# Tuning the uniaxial stress of InTe (rock salt) by varying the strain along [111] under uniaxial stress

In this example, the strain along [111] under uniaxial stress is sought at which the uniaxial stress of InTe (rock salt) reaches −0.54 GPa, within 0.10 GPa. The question is answered by calculations with r2SCAN in GPAW. It should be kept in mind that runs are possible at -2.4, -1.2, +1.2 and +2.4 % and at no other settings.

First, the calculation is run at +1.2 %, giving 0.53 GPa.

So far the result is too high. It is known that more stretching needs more tensile stress. Accordingly, −1.2 % is tried next, and −0.52 GPa is obtained.

The result is close enough to the target, −0.54 GPa, and no further runs are needed. In total, two runs were made.